The candidates are 11 films with (10-10) faces, and the target is an ionisation energy of 5.1 eV, within 0.1 eV. Calculations with PBE in GPAW 26.7.0 treat them one at a time. The calculations rest on structures relaxed earlier with PBEsol. Earlier calculations give the band gap of each candidate, listed in the table below.

```
candidate           crystal structure                     film  band gap (eV)
GaAs(10-10)                         –  10 Å, As at the surface            1.1
K2HfSb2S6(10-10)                  P-3                   17.6 Å            1.6
ZnTe(10-10)                         –  11 Å, Te at the surface            1.7
Zn2CdSe3(10-10)                P6_3mc                    7.1 Å            1.6
AlN(10-10)                   wurtzite                    8.1 Å            2.6
ZnS(10-10)                   wurtzite                   13.1 Å            2.3
ScAl5SeC3S2(10-10)                  –  10 Å, Sc at the surface            1.5
Ge(10-10)                    P6_3/mmc         10.4 Å, H-capped            0.8
ScGa2InO6(10-10)                P-3m1                    8.6 Å            1.9
Li3N(10-10)                    P6/mmm                    9.4 Å            0.9
CdTe(10-10)                  wurtzite                   11.9 Å            1.4
```

Earlier results for films with (10-10) faces show that those with a larger band gap mostly have a higher ionisation energy, and this guides the choice of candidates. K2HfSb2S6(10-10) comes first and gives 4.1 eV. This is too low, so a crystal with a larger band gap is next: ScGa2InO6(10-10), with 1.9 eV. It gives 6.4 eV. A straight line through the last two results puts the target at a band gap of about 1.7 eV. Of the remaining candidates, ZnTe(10-10) comes nearest with 1.7 eV and gives 5.1 eV. This is the crystal sought, and the search ends.